## Adjusting thickness of a film with (10-10) faces to reach a specified band gap in MgTe (wurtzite)

The aim is to find the thickness of a film with (10-10) faces at which MgTe (wurtzite) has a band gap of 2.503 eV, within 0.010 eV. Each run is a PBE+D3 calculation in Quantum ESPRESSO. Structure relaxation was done separately, with PBEsol, before these calculations. Only the settings 4, 7.9, 11.9 and 15.8 Å are available for runs.

A first calculation at 7.9 Å yields 2.539 eV. This is above the target. One run does not show which way to go, so a second run is made at 15.8 Å. It gives 2.477 eV. The results at 7.9 Å and 15.8 Å lie on either side of the target. A run at 11.9 Å gives 2.505 eV. That meets the target of 2.503 eV. Search complete.